## A screen of elemental crystals for a chosen Young's modulus

Here the aim was a Young's modulus of 54.9 GPa, within 10.0 GPa, among 10 elemental crystals. Each candidate was calculated in turn at the rev-vdW-DF2 level in VASP.

For each candidate, the table below lists the mean nearest-neighbour distance from earlier calculations.

```
candidate  structure  mean nearest-neighbour distance (Å)
W                bcc                               2.7388
Ag               fcc                               2.8966
Fe               bcc                               2.4310
Sn           diamond                               2.8624
Cu               fcc                               2.5488
Ti               fcc                               2.8808
As              R-3m                               2.5583
Au               fcc                               2.9149
Ru               fcc                               2.6769
C               R-3m                               1.4235
```

In earlier results for elemental crystals, those with a larger mean nearest-neighbour distance were mostly found to have a lower Young's modulus, and the candidates were selected accordingly.

We began with As, whose Young's modulus comes out as 83.0 GPa. Being too high, the value calls for a larger mean nearest-neighbour distance. For Ru, with 2.6769 Å, the result is 472.8 GPa. The result for Ru moved away from the target, contrary to the rule of thumb, so the mean nearest-neighbour distance is evidently not the only factor. The search continues. With the value above the target, we turned to Au, whose mean nearest-neighbour distance is larger at 2.9149 Å, giving 60.3 GPa. The search among crystals stopped here, with the sought crystal identified after three runs.